To find the strain along [0001] under uniaxial stress that gives InAlN2 (P3m1) a band gap of 0.847 eV (within 0.008 eV), I ran a series of PBEsol calculations in VASP 6.6.1. Of all the settings one might want, only -1, -0.5, 0, +0.5 and +1 % can actually be computed.

I started at 0 %, which gives 0.932 eV.

Too high so far. To see which way the value moves, a second run at +0.5 % is needed, and it gives 0.892 eV.

A straight line through the last two runs reaches the target at about +1.06 %. The nearest available setting is +1 %, which gives 0.850 eV.

This result is close enough to 0.847 eV, and the search ends after three runs.